Among 17 crystals of three elements, we look for one with a band gap of 2.36 eV, within 0.20 eV. The band gap is calculated with PBE+D3(BJ) using Quantum ESPRESSO, for one candidate after another. Before these calculations, the structures had been relaxed with another method, PBE. The following table lists the candidates together with their mean atomic mass, which is already known.

| candidate | mean atomic mass (u) |
|---|---|
| AlInO3 (Cm) | 38 |
| Mg3Zn2O5 (C2/m) | 28 |
| Zn2TeSe (P3m1) | 84 |
| SrGa2In2 (Imm2) | 91 |
| Si5GeN8 (R-3m) | 23 |
| AlB2N3 (I-4m2) | 15 |
| Cs2RbF3 (I4/mmm) | 68 |
| Ga5Sb4P (R3m) | 87 |
| GaIn4Sb5 (R3m) | 114 |
| SiGeO4 (P-42_1m) | 27 |
| AlAgO2 (R-3m) | 42 |
| GaAlSb2 (Pmc2_1) | 85 |
| Na2CO3 (C2/m) | 18 |
| GaSb3As4 (R3m) | 92 |
| Hg7Se5S2 (R3m) | 133 |
| AlPO4 (P2_1) | 20 |
| CdSeO4 (Cmcm) | 43 |

Among crystals of three elements, earlier results show a general pattern: where the mean atomic mass is higher, the band gap is mostly smaller. This helps guide the search. For the first candidate, Na2CO3, the band gap is 3.87 eV. Too high. CdSeO4, with a higher mean atomic mass of 43 u, comes next. It yields 1.71 eV. Joining the last two results with a straight line points to a mean atomic mass near 35 u. The closest remaining candidate is AlInO3, at 38 u, which yields 1.65 eV. The result for AlInO3 moved away from the target, against the rule of thumb. So the mean atomic mass is not all that counts. The search continues. As the value falls short of the target, a crystal with a lower mean atomic mass is chosen next. This is Si5GeN8, at 23 u, and the result is 2.39 eV. This crystal therefore meets the target, and the search stops after four runs.